The aim is the biaxial strain in the (10-10) plane at which the minimum direct gap of Cs2PtC2 (P-3m1) comes to 1.12 eV, within 0.01 eV. The runs use PBE in Quantum ESPRESSO. Calculations are available only at -2.25, -1.5, -0.75 and 0 %.

Starting at -1.5 %, the value is 1.14 eV. The value lies above the target. With one point the direction is unknown, so a second run follows at -0.75 %, giving 1.21 eV.

Wrong direction. The run at -2.25 %, on the other side, gives 1.09 eV. The settings -2.25 % and -1.5 % are neighbours, and the target of 1.12 eV falls between their results. Neither is within tolerance. The best available is -1.5 %, with 1.14 eV. Interpolation between the two suggests about -1.80 %.

The complete list of runs, in the sequence they were carried out, is given here.

```
strain (%),minimum direct gap (eV)
-1.5,1.14
-0.75,1.21
-2.25,1.09
```